The question is which of 10 crystals that contain cadmium has a shear modulus of 55 GPa, within 2 GPa. The shear modulus is calculated with MACE-MPA-0+D3(BJ) in MACE, one candidate after the other. The following table gives the known mean nearest-neighbour distance of the candidates. All values are from earlier calculations.

\begin{tabular}{lr}
\hline
candidate & mean nearest-neighbour distance (Å) \\
\hline
CdO (wurtzite) & 2.21 \\
Cd4HgS5 (Cm) & 2.54 \\
Cd5Hg3Te6SeS (P1) & 2.72 \\
In2CdSe2S2 (C2) & 2.54 \\
Li4Cd2SiGeO8 (C2) & 1.83 \\
Cd3Hg3Se5S (P3m1) & 2.64 \\
ZnGa4CdO8 (F-43m) & 2.01 \\
CdHg4S5 (I-4m2) & 2.56 \\
ZnBe6CdO8 (Imm2) & 1.66 \\
AlInCdO4 (R3m) & 2.00 \\
\hline
\end{tabular}

Earlier results for crystals that contain cadmium show that those with a larger mean nearest-neighbour distance mostly have a lower shear modulus. This guides the choice. First we calculate CdO. The shear modulus is 16 GPa. Too low. We pick a candidate with a smaller mean nearest-neighbour distance, ZnBe6CdO8 (1.66 Å). The result is 54 GPa. This is the crystal the search looked for.